### What biaxial strain in the (0001) plane gives Mo2Te3Se (P3m1) the band gap we are after

We set out to find which biaxial strain in the (0001) plane gives Mo2Te3Se (P3m1) a band gap of 0.654 eV, within 0.010 eV, by calculating with rev-vdW-DF2 in Quantum ESPRESSO 7.5. Only certain settings are open to the calculations here, namely -1, -0.5, 0, +0.5 and +1 %.

We begin at 0 %, which yields 0.606 eV. That is too low, and a single run does not show which way to go, so a second is made at -0.5 %. It gives 0.631 eV. A straight line through the last two runs reaches the target at about -0.96 %. The nearest available setting is -1 %, which gives 0.656 eV. That lies within the tolerance, and no further runs are needed.